The minimum direct gap of AlSe (C2/m) should come to 2.44 eV, within 0.03 eV. The question is which number of layers achieves this, and rev-vdW-DF2 calculations in VASP 6.6.1 settle it. The calculations could be run only at 1, 2, 3 and 5 layers.

A first run at 5 layers returns 2.20 eV. Starting at one end of the range gave a value below the target. The search can now only go in one direction. It continues with 3 layers. The result there is 2.30 eV.

That was the right direction, just too short a step. So we push on to 1 layer. The result is 2.71 eV. The target lies between the results at 1 layer and 3 layers. So the next run is at 2 layers, between the two. It gives 2.44 eV. This meets the target closely enough, and the search ends.